### Finding a given maximum zone-centre phonon frequency without LO shift within crystals of space group Cmmm that contain ruthenium

This search looks for a maximum zone-centre phonon frequency without LO shift of 239 cm⁻¹, within 20 cm⁻¹, among 11 crystals of space group Cmmm that contain ruthenium, calculating one candidate at a time with PBEsol in VASP. For each candidate, the mean nearest-neighbour distance from earlier calculations is as follows:

<table>
<tr><th>candidate</th><th>mean nearest-neighbour distance (Å)</th></tr>
<tr><td>Al4CuRu</td><td>2.581</td></tr>
<tr><td>TiRu2</td><td>2.625</td></tr>
<tr><td>Al3Ni2Ru</td><td>2.483</td></tr>
<tr><td>PtRuO4</td><td>1.953</td></tr>
<tr><td>NbRuO4</td><td>1.997</td></tr>
<tr><td>RuWO4</td><td>1.959</td></tr>
<tr><td>CoNiRu2Si4</td><td>2.464</td></tr>
<tr><td>Ir3RuO8</td><td>1.953</td></tr>
<tr><td>Al4RuMo</td><td>2.624</td></tr>
<tr><td>AgRu3</td><td>2.696</td></tr>
<tr><td>IrRuO4</td><td>1.946</td></tr>
</table>

For crystals of space group Cmmm that contain ruthenium, earlier results show mean nearest-neighbour distance and maximum zone-centre phonon frequency without LO shift mostly moving in opposite directions. A larger mean nearest-neighbour distance therefore points to a lower maximum zone-centre phonon frequency without LO shift. Candidate one is CoNiRu2Si4, at 366 cm⁻¹. Since the result lies above the target, TiRu2 comes next, with a larger mean nearest-neighbour distance of 2.625 Å. Its value is 249 cm⁻¹. This crystal is the one sought, and the search ends.